Here, 12 crystals that contain beryllium are candidates, and the task is to find one whose formation energy is -2.124 eV/atom, within 0.020 eV/atom. Formation energy is calculated for each in turn with PBEsol in VASP 6.6.1. Each candidate's mean nearest-neighbour distance, known from earlier calculations, is given in the following table.

| candidate | structure | mean nearest-neighbour distance (Å) |
|---|---|---|
| BeCd3Se2S2 | Cmm2 | 2.319 |
| TiBeSi | P6_3/mmc | 2.292 |
| ZnBeO2 | I-42d | 1.738 |
| Be4Te3Se | P-4m2 | 2.365 |
| LiBeP | P4/nmm | 2.331 |
| Be2SiSnSb3As | P1 | 2.387 |
| KBeSb | P6_3mc | 2.750 |
| Zn4Be2Te3Se3 | Cm | 2.394 |
| BeGaCo2 | Heusler | 2.356 |
| ZnBeCdSe3 | P3m1 | 2.364 |
| BeCdTeSe | R3m | 2.628 |
| Be2Fe2CoNiSi2 | P-4m2 | 2.298 |

Earlier results for crystals that contain beryllium show that those with a larger mean nearest-neighbour distance mostly have a higher formation energy, and this guides the choice.

The first candidate is TiBeSi, with a formation energy of -0.589 eV/atom. ZnBeO2 follows, as its mean nearest-neighbour distance of 1.738 Å is smaller and the last result was too high. The result is -2.130 eV/atom. With the target of -2.124 eV/atom met within the tolerance, this crystal is the one that was looked for.